# GaGe2SbTe5 (P3m1): finding the biaxial strain in the (0001) plane that gives the wanted mean nearest-neighbour distance

The mean nearest-neighbour distance of GaGe2SbTe5 (P3m1) should come to 2.9480 Å (tolerance 0.0020 Å). The biaxial strain in the (0001) plane is varied, and each setting is calculated with rev-vdW-DF2 in VASP. Calculations are limited to 0, +1, +2 and +3 %.

Run 1, at 0 %, yields 2.9283 Å. Stretching a crystal usually moves its atoms apart. With the value too low, that points to +1 % as the next setting. Result: 2.9383 Å. On a linear estimate the target lies at about +2.0 %. The closest setting that can be run is +2 %: 2.9485 Å. That is within the tolerance of the target, so the search stops here.

In the order they were carried out, the runs were as follows.

| strain (%) | mean nearest-neighbour distance (Å) |
|---|---|
| 0 | 2.9283 |
| 1 | 2.9383 |
| 2 | 2.9485 |